The task is to find, among 15 crystals that contain phosphorus, one with a minimum optical phonon frequency of 107.0 cm⁻¹, within 6.0 cm⁻¹. Candidates are calculated one by one with PET-OMat-S+D3(BJ) in UPET. We start from known values. Earlier calculations give the following bulk modulus for the candidates:

```
candidate       structure  bulk modulus (GPa)
ZrPI                 P3m1                28.1
ZrTiCo2P2           P-4m2               187.2
GaB3P2N2             Imm2                56.2
B4Sb2AsP            I-42m               119.2
In4B3P7                Cm                90.8
Al2Ga4As3P3          P3m1                74.4
Sr2P2CCl2            C2/m                33.3
AlIn4Sb2P3             Cm                54.9
AsPS3              P2_1/c                20.4
Rb4CdAsP              R3m                14.5
Al2GaP2N            I-4m2               106.1
In2AsP               P3m1                57.6
LiZnP        half-Heusler                73.7
Ga2AsP               P3m1                72.7
Cd4PTe2Br            Pmm2                32.1
```

The choice rests on earlier results for crystals that contain phosphorus. In these, the bulk modulus and the minimum optical phonon frequency mostly rise together.

For In4B3P7, the first candidate, the calculation gives 40.0 cm⁻¹. The result is below the target. So the next pick is B4Sb2AsP, with a higher bulk modulus of 119.2 GPa. It gives 165.5 cm⁻¹. Draw a straight line through the last two results. The target falls at a bulk modulus of roughly 106.0 GPa. Next: Al2GaP2N, with 106.1 GPa. It gives 104.0 cm⁻¹. That is close enough to 107.0 cm⁻¹. This crystal is the answer.